Tuning the uniaxial stress of Si2GeO6 (C2) through the strain along [001] under uniaxial stress

At which strain along [001] under uniaxial stress does Si2GeO6 (C2) reach a uniaxial stress of -0.66 GPa, within 0.20 GPa? This is answered with rigid-ion Morse calculations in LAMMPS 22 Jul 2025. Only the settings -2, -1, +1 and +2 % are available for calculation.

Run 1 is at +1 % and gives 0.76 GPa.

The search has so far given a value that is too high. We used the fact that more stretching needs more tensile stress to choose the next setting. That setting is -2 %. The result is -1.61 GPa.

A straight line through the last two runs reaches the target at about -0.8 %. The nearest available setting is -1 %, which gives -0.74 GPa.

This is within the tolerance. The search is complete.